My aim in this section is to find the biaxial strain in the (001) plane at which GaAlP2 (P-4m2) attains a mean nearest-neighbour distance of 2.3808 Å, to within 0.0007 Å. The calculations were done with SevenNet-l3i5, using SevenNet 0.13.0. Calculations are available only at the following settings: -1, -0.5, 0, +0.5 and +1 %.

A first calculation at +1 % yields 2.3843 Å.

The search has so far produced a value that is too high. As stretching a crystal usually moves its atoms apart, the setting to try next is +0.5 %. Its result is 2.3807 Å.

That is close enough to 2.3808 Å, and the search is complete.